Finding the biaxial strain in the (001) plane that gives Mg2SiSnN4 (I-4) a chosen mean nearest-neighbour distance

The goal is a mean nearest-neighbour distance of 1.889 Å for Mg2SiSnN4 (I-4), with a tolerance of 0.001 Å. We vary the biaxial strain in the (001) plane and calculate each case with PET-OMat-S+D3(BJ) in UPET 0.3.1. The available settings are limited to 0, +1.5, +3 and +4.5 %. Other settings cannot be computed.

We start at 0 %. The result is 1.884 Å. Here the result is too low. Since stretching a crystal usually moves its atoms apart, we can tell where to look rather than guess. The next run uses +1.5 %, and it yields 1.889 Å. The result lies within the tolerance, so no further runs are needed.